**On the pressure required for a given lattice parameter b of H3SeC4 (P2_1/c)**

At what pressure does the lattice parameter b of H3SeC4 (P2_1/c) reach 5.538 Å, to within 0.020 Å? This question is addressed here by calculations with PET-OMat-S+D3(BJ) in UPET. The set of settings at which calculations were possible is limited to 0, 1.5, 3 and 6 GPa.

A first run is made at 0 GPa, giving 5.797 Å.

At this stage the result is too high. It is known that pressure usually shortens the lattice parameters, and the search therefore moves to 1.5 GPa. This setting gives 5.613 Å.

The change was in the right direction but insufficient. Continuing in the same direction, a calculation at 3 GPa gives 5.496 Å.

No available setting meets the target. The target of 5.538 Å lies between the results for the neighbouring settings 1.5 GPa and 3 GPa, yet neither result falls within the tolerance. The closer of the two is 3 GPa, with 5.496 Å. Linear interpolation between them reaches the target at approximately 2.5 GPa.